### The density of Si3Ge2 (C2/m) as the biaxial strain in the (001) plane is varied

We sought the biaxial strain in the (001) plane at which the density of Si3Ge2 (C2/m) reaches 3.516 g/cm³, within 0.010 g/cm³. The density was calculated with r2SCAN in VASP. Only -2, -1, 0, +1 and +2 % are available as settings for the runs.

The run at 0 % gives 3.616 g/cm³. It is known that stretching a crystal usually lowers its density. The result so far was too high, so the next setting was +2 %. This gave 3.516 g/cm³. This is within the tolerance, and the search ends.